### K2Se (antifluorite): pressure needed for a chosen shortest interatomic distance

Goal: find the pressure at which the shortest interatomic distance of K2Se (antifluorite) reaches 3.28 Å, within 0.01 Å. Calculations with PBEsol in the unnamed code answer this. Possible settings: -2, -1, 0, 0.3, 0.7, 1.5, 5, 7.5 and 10 GPa only.

The first run, at 0.7 GPa, gives 3.25 Å. Next run: -1 GPa, chosen because the value is too low and pressure usually brings the atoms closer together. It gives 3.37 Å. The last two runs give a linear estimate of about 0.28 GPa. Nearest available: 0.3 GPa, with 3.28 Å. This is within the tolerance, so the search ends.

All runs above, in order of execution:

```
pressure (GPa)  shortest distance (Å)
0.7                              3.25
-1                               3.37
0.3                              3.28
```